We want a volume per atom of 10.97 Å³ for Nb3Mo2CN4 (Amm2), within 0.02 Å³. The setting to change is the biaxial strain in the (001) plane. All runs are SevenNet-0 calculations in SevenNet. The available settings are -1.5, -0.75, 0, +0.75 and +1.5 %. Runs at any other setting are not possible.

We start at 0 %. The result is 10.87 Å³. The last run gives a value that is too low. The next setting follows from the fact that stretching a crystal usually gives it more volume. It is +0.75 %, and it gives 10.96 Å³. That is within the tolerance, so the search stops here.